Calculations at the SevenNet-0 level in SevenNet are used here to find, one by one, which of 11 crystals that contain tin has a density of 8.2 g/cm³, within 0.2 g/cm³.

The mean atomic mass is already known for each candidate and is listed below.

```
candidate          mean atomic mass (u)
TiSnH6 (Fm-3m)                       22
SnSO3 (P2_1/m)                       40
GaFe6Sn (P4/mmm)                     65
BaSrSnO4 (Cmc2_1)                    58
Cu2AgSn (Amm2)                       88
CoNiSn2 (Pmma)                       89
Mn2FeSnC (P4/mmm)                    59
ZrTiSn2O6 (Fm-3m)                    47
Sn2TeS (R-3m)                        99
Cu3Ag6Pd3Sn4 (Cm)                   102
Si2GeSn3O12 (P1)                     38
```

Among crystals that contain tin, a higher mean atomic mass has mostly gone with a higher density in earlier results, and the choice here follows this.

The search begins with TiSnH6, which gives 2.8 g/cm³. Since the result is too low, Cu2AgSn is chosen next for its higher mean atomic mass of 88 u, and it gives 9.1 g/cm³. Since the result is above the target, Mn2FeSnC is chosen next for its lower mean atomic mass of 59 u. Its result is 8.3 g/cm³. Being within the tolerance, this crystal concludes the search.